For ScSb (rock salt), we searched for the biaxial strain in the (110) plane at which the Fermi velocity equals 6.831 ×10⁵ m/s to within 0.008 ×10⁵ m/s, using PBEsol as implemented in GPAW. Only the settings -1, -0.5, 0, +0.5 and +1 % are accessible in these calculations.

At 0 %, the first calculation yields 6.920 ×10⁵ m/s.

Because the value is too high and one run gives no direction, we made a second run at −1 %. This yields 6.987 ×10⁵ m/s.

A straight line through the last two runs reaches the target at about +1.33 %. The nearest available setting is +1 %, which gives 6.829 ×10⁵ m/s.

This is within the tolerance of the target, and the search ends here.